The aim is to find which of 11 crystals that contain gallium has a minimum direct gap of 3.0 eV, within 0.1 eV. The minimum direct gap is calculated for one candidate at a time with LDA in CP2K 2026.2.

The mean nearest-neighbour distance of each candidate is known from earlier calculations and is listed below.

| candidate | structure | mean nearest-neighbour distance (Å) |
|---|---|---|
| GaInS3 | Cmc2_1 | 2.319 |
| YAl2Ga2InN6 | Cm | 1.933 |
| Ga4As3P | Pc | 2.385 |
| Ga3InCu4O8 | P-3m1 | 1.881 |
| YSc3Ga3N7 | R3m | 2.179 |
| GaAlN2 | P-4m2 | 1.893 |
| AlGa3Sb4 | P3m1 | 2.624 |
| Al3Ga2P5 | C2 | 2.346 |
| Sc2Al2GaP5 | Imm2 | 2.383 |
| ScGaCu2O4 | P-3m1 | 1.873 |
| Al3GaH12 | R-3m | 1.707 |

The candidates are crystals that contain gallium. For such crystals that contain gallium, earlier results link a larger mean nearest-neighbour distance with a smaller minimum direct gap in most cases. The choice relies on this link.

The first calculation, for YAl2Ga2InN6, yields a minimum direct gap of 1.8 eV. Below target. Next is Al3GaH12, chosen for its smaller mean nearest-neighbour distance (1.707 Å), with the result 3.0 eV. This crystal is the one that was looked for, and the search ends here.